The aim of this series of runs is to find the biaxial strain in the (110) plane at which the in-plane stress of WMoO6 (P4cc) reaches -2.274 GPa, within 0.400 GPa. Each run is a PBEsol calculation in the unnamed plane-wave code. Runs can be carried out at -2, -1, +1 and +2 % and at no other settings.

At +2 %, the starting point, the calculation yields 2.872 GPa. The result up to here was too high. Given that more stretching needs more tensile stress, the appropriate next setting was -1 %, and it gave -2.447 GPa. At -1 % the calculation gives -2.447 GPa, close enough to -2.274 GPa, and the search ends after two runs. The interpolated setting for exactly -2.274 GPa lies at about -0.90 %.